SiGe6C5 (Cm): finding the pressure that gives a chosen lattice parameter c

Which pressure puts the lattice parameter c of SiGe6C5 (Cm) at 9.55 Å, within 0.01 Å? Calculations with PBEsol in the unnamed plane-wave code settle it. Runs are only available at 0, 4, 8 and 12 GPa.

The first run, at 0 GPa, gives 9.62 Å.

Since pressure usually shortens the lattice parameters and the value so far is too high, 4 GPa is the next setting to try. It gives 9.55 Å.

That is within the tolerance, so the search stops here.